Which of 14 crystals that contain rhenium has a volume per atom of 15.606 Å³, within 0.200 Å³? The volume per atom is calculated with PBEsol in the unnamed code, one candidate at a time.

Each candidate is listed with its known mean atomic mass:

| candidate | structure | mean atomic mass (u) |
|---|---|---|
| Fe3Re | P6_3/mmc | 88.44 |
| ZrTi3Re8 | P3m1 | 143.71 |
| Al2Re | P6_3/mmc | 80.06 |
| Sr2VReO6 | Fm-3m | 50.84 |
| ReO3 | P6_322 | 58.55 |
| ReW3O12 | Pmm2 | 58.11 |
| Sr2ReGeO6 | P-3m1 | 53.01 |
| InAgPdRe | F-43m | 128.83 |
| Sr2LiReO6 | P4/mmm | 46.44 |
| Ni2ReSn | Heusler | 105.58 |
| ReB2 | P6_3/mmc | 69.28 |
| NbRe2 | I4/mmm | 155.11 |
| Re3Si | Pm-3n | 146.68 |
| TiTaRe2 | P4mm | 150.31 |

Earlier results for crystals that contain rhenium show that a higher mean atomic mass mostly goes with a larger volume per atom. This guides the choice of candidates.

1. The first candidate is Re3Si, with a volume per atom of 14.061 Å³.
2. The value lies below the target, so NbRe2 is chosen for its higher mean atomic mass, 155.11 u. It yields 15.520 Å³.

The result is within the tolerance. This crystal is the one sought, found after two runs.